Biaxial strain in the (001) plane as a route to a target band gap in Si2N2O (Cmc2_1)

To find the biaxial strain in the (001) plane that brings the band gap of Si2N2O (Cmc2_1) to 5.560 eV within 0.020 eV, runs with PBE in GPAW 26.7.0 are made at several settings. Structural relaxation preceded these calculations and was done with LDA. Runs could be performed at -3, -2, -1 and 0 % and at no other settings.

To begin with, a run at 0 % gives 5.216 eV. With the first run placed at the extreme end of the range and its result too low, the search could only move in one direction. -1 % was therefore tried next, giving 5.374 eV. Drawing a straight line through the last two results puts the target near -2.2 %, so the next run is at -2 %, the closest setting available. It gives 5.548 eV. Since this is within the tolerance of the target value, the search was complete after three runs.